We seek the biaxial strain in the (0001) plane at which SnC (P6_3mc) has a band gap of 0.904 eV, to within 0.007 eV. The band gap is calculated with PBEsol using the unnamed code. Consider only -1.6, -0.8, 0, +0.8 and +1.6 %, since runs at any other setting are not possible here.

A first calculation at 0 % gives 0.871 eV.

The first value lies below the target. A second run at +1.6 % is needed to find the direction, and it yields 0.704 eV.

Since the step increased the distance to the target, the next setting is -0.8 %, on the opposite side. It yields 0.903 eV.

The tolerance is satisfied, and the search is complete.